The pressure at which the density of TiTaVGe3 (Imm2) reaches 8.74 g/cm³, within 0.04 g/cm³, is sought by calculations with MACE-MPA-0 in MACE 0.3.16. No settings other than 0, 5, 10 and 15 GPa were considered in the runs.

Starting at 5 GPa, a value of 8.49 g/cm³ is obtained. So far the value is too low. 10 GPa is tried next, since pressure raises the density. It gives 8.73 g/cm³. The target is thus met within the tolerance after two runs.